Finding the biaxial strain in the (0001) plane at which NiO2 (P-3m1) reaches a set mean nearest-neighbour distance

For NiO2 (P-3m1), the mean nearest-neighbour distance depends on the biaxial strain in the (0001) plane. Runs with PBE+D3(BJ) in VASP find the biaxial strain in the (0001) plane that gives 1.880 Å, within 0.001 Å. Only the settings -1, -0.5, 0, +0.5 and +1 % can be computed.

First run at +1 %. Result: 1.889 Å. Result so far: too high. From physics, stretching a crystal usually moves its atoms apart. The search therefore continues with +0.5 %, which gives 1.885 Å. A linear estimate from the last two runs gives about -0.13 %. The run is made at 0 %, the nearest setting. Result: 1.881 Å. This matches 1.880 Å within the tolerance. The search stops after three runs.